Goal: a Fermi velocity of 6.360 ×10⁵ m/s for NaMoO2 (R-3m), within 0.008 ×10⁵ m/s, by tuning the biaxial strain in the (11-20) plane. Calculations: PBEsol in VASP. I can only run the calculations at -0.75, 0, +0.75 and +1.5 %.

First setting tried: +0.75 %. Result: 6.278 ×10⁵ m/s. That is too low, and one run does not tell me which way to go, so I made a second run at -0.75 %. It gives 6.361 ×10⁵ m/s. That matches 6.360 ×10⁵ m/s within tolerance. Done. Exactly 6.360 ×10⁵ m/s would come at about -0.732 %, interpolating between runs.